Finding a crystal with a chosen minimum direct gap among crystals that contain tin

We want a crystal with a minimum direct gap of 1.79 eV, give or take 0.04 eV, from a set of 9 crystals that contain tin. Each candidate gets its own revTPSS calculation in VASP. Relaxation of the structures was done separately, with PBE+D3(BJ).

The candidates and their known mean atomic mass are as follows.

```
candidate          mean atomic mass (u)
SnSe2 (CdI2 type)                    92
Sn2SeS3 (Pmc2_1)                     69
ZnSnO3 (C2/m)                        46
HfSnS4 (P-3m1)                       71
SnO (Pmn2_1)                         67
MgSn5O6 (Pm)                         59
ZnSnO2 (P4mm)                        54
SnPbAs2 (R3m)                       119
HfSnSe4 (P-3m1)                     102
```

In earlier results for crystals that contain tin, the minimum direct gap was mostly smaller where the mean atomic mass was higher. This helps decide which candidate to try.

For HfSnS4, the first candidate, the calculation gives 1.68 eV. Since the result is too low, we turn to SnO, which has a lower mean atomic mass (67 u). It gives 1.80 eV. This is the one. No further candidates are needed.